Among 10 crystals that contain hafnium, we look for a volume per atom of 10.20 Å³, within 0.30 Å³, and run PET-OMat-S in UPET on one candidate at a time.

The table lists the mean atomic mass of each candidate, which is already known.

```
candidate   structure  mean atomic mass (u)
ZrHf4C5        I4/mmm                 86.52
Hf4PtSi3           Pm                124.16
HfP          P6_3/mmc                104.73
HfWSi            P3m1                130.14
CaHfNi4Si4       C2/m                 56.57
Hf3SiO8          C2/m                 57.63
Hf2ZnC       P6_3/mmc                108.59
HfTiVN3          P3m1                 53.22
HfMn6Ga6       P6/mmm                 71.27
Zr2HfAl       Heusler                 96.98
```

The choice follows a trend in earlier results for crystals that contain hafnium: a higher mean atomic mass usually comes with a larger volume per atom. The search starts with Hf3SiO8 and yields 11.42 Å³. Since the value lies above the target, we choose a lower mean atomic mass and calculate HfTiVN3 (53.22 u), which gives 10.12 Å³. HfTiVN3 meets the target with 10.12 Å³, after two runs.